The question: at which pressure does the volume per atom of CsNaPb2Br6 (P4/mmm) reach 35.805 Å³, within 0.200 Å³? We answer it with PBEsol calculations in Quantum ESPRESSO. Only 0, 1, 2 and 3 GPa can be used as settings.

First run: 0 GPa. Result: 40.192 Å³. The current result is too high. We know that pressure lowers the volume per atom. So we move to 1 GPa. The result there is 38.483 Å³. Draw a straight line through the last two points. It hits the target near 2.6 GPa. The next run is at 3 GPa and gives 35.819 Å³. That is close enough to 35.805 Å³. We stop here.